Screening the band gap of crystals of space group Imm2 that contain phosphorus

Which of 11 crystals of space group Imm2 that contain phosphorus reaches a band gap of 0.60 eV, to within 0.06 eV? Candidates are calculated in turn with PBE in GPAW 26.7.0. Before these calculations, the geometries were relaxed with PBEsol. Known values of mean atomic mass for the candidates are as follows.

| candidate | mean atomic mass (u) |
|---|---|
| AlGaTlP3 | 66 |
| Ga3AsP2 | 58 |
| In3AsPN | 77 |
| GaIn2AsP2 | 73 |
| Ga3SbP2 | 65 |
| In5As2P3 | 82 |
| Ga2InAsP2 | 65 |
| Al2InAsP2 | 51 |
| GaSb2AsP2 | 75 |
| Al2Ga3P5 | 42 |
| Al3AsP2 | 36 |

Earlier results for crystals of space group Imm2 that contain phosphorus show that those with a higher mean atomic mass mostly have a smaller band gap, and this guides the choice of candidates. The search opens with AlGaTlP3, at 0.95 eV. The next candidate, GaSb2AsP2, has a higher mean atomic mass of 75 u, chosen because the last result was too high. Its result is 0.00 eV. The value is too low, which points to a lower mean atomic mass. The next candidate, GaIn2AsP2 at 73 u, gives 0.60 eV. The search therefore ends here, with this crystal as the one sought.